Here we search for a band gap of 2.2 eV, within 0.1 eV, among 11 crystals that contain chlorine. Candidates are calculated one at a time with r2SCAN+rVV10 in the unnamed plane-wave code.

Earlier calculations give the volume per atom of each candidate, listed in the table below.

```
candidate  structure  volume per atom (Å³)
KCl        rock salt                 30.35
ScCl3            R-3                 25.56
CoCl2      CdI2 type                 20.45
NiCl2           R-3m                 19.67
CoCl2           R-3m                 20.52
CrCl3            R-3                 22.09
HgGeCl4          I-4                 26.46
YBeCl5        P4/mmm                 21.56
MnCl2           R-3m                 22.59
Cs2RbCl3        R-3m                 40.29
YCuCl4           I-4                 21.89
```

Among crystals that contain chlorine, earlier results show the band gap mostly rising with the volume per atom: a larger volume per atom usually means a larger band gap. This guides the search.

Starting with ScCl3, we get a band gap of 4.1 eV.

Since we are above the target, we move to a smaller volume per atom and try NiCl2, with a volume per atom of 19.67 Å³. This gives 2.2 eV.

This lies within the tolerance of the target, so we have found our crystal.